We have 11 crystals of space group P4mm and want one with an effective electron mass of 0.57 mₑ, allowing 0.02 mₑ. Calculations with PBE in VASP are made for one candidate at a time.

Below is the band gap of each candidate, taken from earlier calculations.

```
candidate   band gap (eV)
Rb2Mg2BiSb          0.662
BaSr2AsP            1.156
YSc2AlN4            0.426
BaCd2AsP            0.345
KNaHI               3.483
Ti2SnPb3O9          1.154
KNaMg2As2           0.896
ZnCdSn2O4           0.760
BaTi2SnO6           1.243
KScTaBiO6           1.664
Mg2ZnCdO4           0.442
```

We let earlier results for crystals of space group P4mm guide the choice. In those, a larger band gap mostly came with a larger effective electron mass.

Starting with Rb2Mg2BiSb, we obtain 0.09 mₑ.

Too low, then, and so the next candidate should have a larger band gap. We take KScTaBiO6 (1.664 eV) and find 0.56 mₑ.

This crystal meets the requirement, which completes the search.